**Finding a crystal with a set Debye temperature among crystals of space group Cmmm**

The question in this part is which of 8 crystals of space group Cmmm has a Debye temperature of 482 K, within 7 K, where the Debye temperature is calculated for one candidate at a time with MACE-MPA-0 in MACE 0.3.16. The table below gives the mean nearest-neighbour distance for each candidate, taken from earlier calculations.

| candidate | mean nearest-neighbour distance (Å) |
|---|---|
| KLiTa2S6 | 2.547 |
| CoMo7 | 2.685 |
| YCoNi4 | 2.480 |
| Fe5CuPt2 | 2.623 |
| Mg5ZnS6 | 2.591 |
| Mg5ZnO6 | 2.124 |
| ZrHf3N4 | 2.254 |
| Mg5ZnSe6 | 2.733 |

For crystals of space group Cmmm, earlier results indicate that a larger mean nearest-neighbour distance usually goes together with a lower Debye temperature. This helped in deciding which candidate to try.

1. The search begins with Mg5ZnO6, for which the calculation gives 785 K.
2. The value is above the target, so the search moves to a candidate with a larger mean nearest-neighbour distance. This is KLiTa2S6, whose mean nearest-neighbour distance is 2.547 Å, and it gives 334 K.
3. The last two results give a straight line that reaches the target at a mean nearest-neighbour distance of roughly 2.408 Å, and YCoNi4, whose mean nearest-neighbour distance of 2.480 Å is nearest among those left, gives 417 K.
4. The value is below the target, so the search moves to a candidate with a smaller mean nearest-neighbour distance. This is ZrHf3N4, whose mean nearest-neighbour distance is 2.254 Å, and it gives 479 K.

This meets the target of 482 K within the tolerance, so the search ends with this crystal after four runs.